**The band gap of SiSn (zinc blende) as a function of biaxial strain in the (111) plane, with a search for a target value**

I look for the biaxial strain in the (111) plane at which the band gap of SiSn (zinc blende) comes to 0.239 eV, within 0.020 eV, using PBEsol in VASP. I can give results for -4.5, -3, -1.5 and 0 % only, since these are the settings at which runs are possible.

My first run is at 0 % and yields 0.463 eV. At the extreme setting used first, the computed value is too high. The remaining settings lie on a single side, and −1.5 % is taken next. It gives 0.380 eV. Drawing a straight line through the last two results, I expect the target at about −4.0 %. At −4.5 %, the nearest setting, I get 0.000 eV. The last two runs, joined by a straight line, point to about −2.6 %. I take −3 % as the nearest setting and obtain 0.231 eV. This falls within the tolerance, so I ended the search.